The task: find the thickness of a film with (010) faces at which SrCl2 (Pnnm) has a mean nearest-neighbour distance of 2.80 Å, within 0.01 Å. We use PET-OMAD-S in UPET for each run. Pick from 6.6, 10, 13.3 and 16.6 Å. Those are the only settings we can run.

The first run, at 16.6 Å, gives 2.84 Å. Since the first setting was at the end of the list and gave a value that is too high, the remaining settings all lie on one side. We take 13.3 Å. The result is 2.83 Å.

Right direction, not far enough. We continue to 6.6 Å and get 2.80 Å. The search ends here, after three runs, since this result meets the target within the tolerance.

For reference, the table collects every run described so far. They appear in the order they were made.

\begin{tabular}{lr}
\hline
thickness (Å) & mean nearest-neighbour distance (Å) \\
\hline
16.6 & 2.84 \\
13.3 & 2.83 \\
6.6 & 2.80 \\
\hline
\end{tabular}